Among 17 crystals that contain niobium, which has a shear modulus of 27.01 GPa, within 4.00 GPa? To find out, we calculated the shear modulus of one candidate at a time with SevenNet-l3i5 in SevenNet. From earlier calculations, the volume per atom of each candidate is known. We list these values here.

```
candidate	structure	volume per atom (Å³)
Nb2S5	I4/mmm	35.400
Na2TaNbO6	C2	14.080
Ta3Nb3AlPt	R3	17.640
Nb3AlGa2N8	Pm	14.145
CaTaNb2O6	Amm2	12.867
Ti3NbCo8	R3m	12.370
Zr3NbO8	Pmm2	11.607
Sc2TaNbFe2Ru2	Pma2	15.525
TaNb3O8	Cmmm	12.251
Ti2NbN3	Immm	10.073
CsNbO3	P4mm	18.948
Zr3NbO8	Amm2	11.588
NbVC2	P-6m2	12.308
TiNbAlC	P-6m2	14.364
Ta3NbC4	P2/c	11.301
SrNb2C2	P2/m	17.938
RbNb4O5F	P4/mmm	13.915
```

In earlier results for crystals that contain niobium, the volume per atom and the shear modulus mostly move in opposite directions, so that a larger volume per atom goes with a lower shear modulus. We use this to pick candidates.

A first calculation for Zr3NbO8 (Pmm2) gives 40.62 GPa.

This is too high, so the next candidate should have a larger volume per atom. We chose RbNb4O5F, with a volume per atom of 13.915 Å³, which gives 73.54 GPa.

The rule of thumb fails for RbNb4O5F, whose result lies further from the target. The volume per atom alone does not determine the outcome, so we proceed with further candidates. Since the result is too high, we moved to a larger volume per atom and calculated CsNbO3 (18.948 Å³), obtaining 29.65 GPa.

That matches the target of 27.01 GPa, so this is the crystal sought, found after three runs.